## Tuning the volume per atom of ZnS (zinc blende) by strain along [111] under uniaxial stress

This section determines, by PBEsol calculations in VASP 6.6.1, the strain along [111] under uniaxial stress for which the volume per atom of ZnS (zinc blende) is 19.19 Å³, within 0.02 Å³. Runs are restricted to the settings -0.75, 0, +0.75 and +1.5 %.

The initial run is made at 0 % and gives 19.24 Å³. At this stage the result was too high. It is known that stretching a crystal usually gives it more volume. Accordingly, the search moved to -0.75 %, where the calculated value was 19.16 Å³. No setting was found. The results for -0.75 % and 0 % enclose the target of 19.19 Å³ without either lying within the tolerance. A straight line between them meets the target at about -0.47 %. Of the two, -0.75 % gives the nearer value, 19.16 Å³.